The aim is to find the biaxial strain in the (100) plane at which BaSrTi2O6 (Pm) has a density of 5.47 g/cm³, to within 0.01 g/cm³. The runs use PBEsol in GPAW 26.7.0. Only the settings 0, +0.8, +1.6 and +2.4 % are available, so the search is limited to these values.

We start at 0 % and get 5.63 g/cm³.

The current value is too high. From physics, stretching a crystal usually lowers its density. That points us to +0.8 %, and the run gives 5.58 g/cm³.

A straight line through the last two runs reaches the target at about +2.56 %. The nearest available setting is +2.4 %, which gives 5.47 g/cm³.

This meets the target of 5.47 g/cm³ within the tolerance. The search is complete.